## Finding the share of Sn replaced by Pb that gives Si4Ge3Sn3 (Cm) a target mean nearest-neighbour distance

I wanted to find the share of Sn replaced by Pb at which the mean nearest-neighbour distance of Si4Ge3Sn3 (Cm) reaches 2.5111 Å, within 0.0020 Å, using PET-MAD-S 1.6 calculations in UPET. In this setup, runs are possible only at 0, 33.3, 50, 83.3 and 100 %.

At 33.3 %, the first result was 2.4966 Å. The value is below the target. To find the direction, I tried 0 %, which gave 2.4870 Å. From a straight line through the last two runs I expected the target near 84 %. The run at 83.3 %, the nearest setting, gave 2.5120 Å. The result lies within the tolerance of the target, so no further runs are needed.